Finding the biaxial strain in its plane that gives HfSeS (single layer) a chosen band gap

For HfSeS (single layer), the question is which biaxial strain in its plane brings the band gap to 0.707 eV within 0.010 eV. Calculations with PBEsol in GPAW 26.7.0 were used to find out. Only a fixed set of settings was available for the calculations, namely -1, -0.5, 0, +0.5 and +1 %, so the answer has to be one of these.

The search began with a run at -1 %, giving 0.491 eV.

The first run used the setting at one end of the available range, and the value it gave was too low. This meant that only the settings on one side of it were left to try, so the next run used -0.5 %, which gave 0.563 eV.

A straight line through the last two runs reaches the target at about +0.50 %. The nearest available setting is +0.5 %, which gives 0.701 eV.

The result is within the tolerance of the target, so the search finished after three runs.